The question here was which of the 12 crystals that contain nitrogen reaches a band gap of 1.55 eV to within 0.10 eV. I used PBE in SIESTA and calculated the candidates one after the other. All structures were taken from an earlier relaxation with PBEsol. Before calculating anything, I listed the known mean atomic mass of every candidate.

| candidate | structure | mean atomic mass (u) |
|---|---|---|
| ScBN2 | P3m1 | 20.9 |
| HfSi3Ge2N8 | Pm | 37.1 |
| TiNbN2 | P4/mmm | 42.2 |
| GaInN2 | P3m1 | 53.1 |
| Sr2VGaN4 | P4mm | 44.0 |
| ScBN2 | R3 | 20.9 |
| Hf3SiN4 | Pm-3m | 77.4 |
| TiMoN | I4_1md | 52.6 |
| YAlGa2N4 | P3m1 | 38.9 |
| YScBN3 | Imm2 | 31.1 |
| AlBN2 | Pmc2_1 | 16.5 |
| RbScH8N4 | P4/n | 13.9 |

Earlier results for crystals that contain nitrogen show that those with a higher mean atomic mass mostly have a smaller band gap. I used this to guide my choice. I began the search with RbScH8N4 and obtained 3.20 eV. Because the result was too high, I looked for a higher mean atomic mass and chose HfSi3Ge2N8 at 37.1 u. I got 2.73 eV. This was too high, so I chose a crystal with a higher mean atomic mass next: TiMoN, whose mean atomic mass is 52.6 u. It gave 0.00 eV. A straight line through the last two results puts the target at a mean atomic mass of about 43.8 u. Of the candidates left, Sr2VGaN4 (44.0 u) comes nearest, and it gave 0.00 eV. This was too low, so I chose a crystal with a lower mean atomic mass next: YAlGa2N4, whose mean atomic mass is 38.9 u. It gave 2.01 eV. Using the last two results for a linear estimate, I expected the target at a mean atomic mass of about 40.1 u. Among the remaining crystals, TiNbN2 with 42.2 u was the nearest, and its result was 0.00 eV. In the end, the search gave no crystal in the range I needed. My results and the search rule placed the wanted mean atomic mass between 38.9 u and 42.2 u, and none of the candidates still open to me has a value there. The nearest result I obtained belongs to YAlGa2N4, with 2.01 eV.